To find out which biaxial strain in the (001) plane gives WMo3O12 (Pm) a volume per atom of 12.97 Å³, within 0.01 Å³, we carry out a series of rVV10 calculations in the unnamed plane-wave code. Calculations are available only at the following settings: -2.4, -1.2, 0, +1.2 and +2.4 %.

The first run, at +2.4 %, gives 13.06 Å³. The value so far is too high. Since stretching a crystal usually gives it more volume, the next setting to try is +1.2 %, which gives 12.97 Å³. The result lies within the tolerance of the target value, so no further runs are needed.